Biaxial strain in the (0001) plane and the band gap of B5As2P3 (R3m)

This section determines the biaxial strain in the (0001) plane at which the band gap of B5As2P3 (R3m) reaches 1.713 eV, within 0.005 eV, using GFN1-xTB calculations in tblite. Runs can be carried out at 0, +1, +2 and +3 %, and at no other setting.

A first calculation at +1 % yields 1.679 eV. To learn which way to move from a value below the target, a second calculation is carried out at +3 %. It gives 1.617 eV.

A linear estimate from the last two results places the target near −0.1 %. The closest setting available, 0 %, yields 1.712 eV. The result therefore matches the target of 1.713 eV within the tolerance, and no further runs are needed.